Finding a crystal with a chosen formation energy among crystals that contain sodium

I want to find, among 10 crystals that contain sodium, one with a formation energy of -1.324 eV/atom, within 0.080 eV/atom. I compute the candidates one after another with PBE in Quantum ESPRESSO 7.5.

Earlier calculations give the following volume per atom for the candidates.

```json
[
  {"candidate": "Na2CaIN", "structure": "P4/mmm", "volume per atom (Å³)": 23.4},
  {"candidate": "KNaPbN2", "structure": "P-4m2", "volume per atom (Å³)": 21.7},
  {"candidate": "Na2TaNbO6", "structure": "R-3", "volume per atom (Å³)": 12.2},
  {"candidate": "K2NaNb3O9", "structure": "P3m1", "volume per atom (Å³)": 13.1},
  {"candidate": "CsRbNa2H4O4", "structure": "Cm", "volume per atom (Å³)": 18.6},
  {"candidate": "NaLiTa2O6", "structure": "Amm2", "volume per atom (Å³)": 12.6},
  {"candidate": "K2NaNb3S9", "structure": "P3m1", "volume per atom (Å³)": 24.0},
  {"candidate": "NaGaO2", "structure": "P4/mmm", "volume per atom (Å³)": 10.3},
  {"candidate": "NaZr2BiO6", "structure": "P4/mmm", "volume per atom (Å³)": 14.2},
  {"candidate": "NaLi7O4", "structure": "P-43m", "volume per atom (Å³)": 9.1}
]
```

I guide the choice by a trend seen in earlier results for crystals that contain sodium: those with a larger volume per atom mostly have a higher formation energy.

The first candidate is Na2CaIN, which gives -0.623 eV/atom. Too high. The next candidate has a smaller volume per atom: CsRbNa2H4O4 (18.6 Å³). The result is -1.247 eV/atom. This is the crystal sought. The search is complete.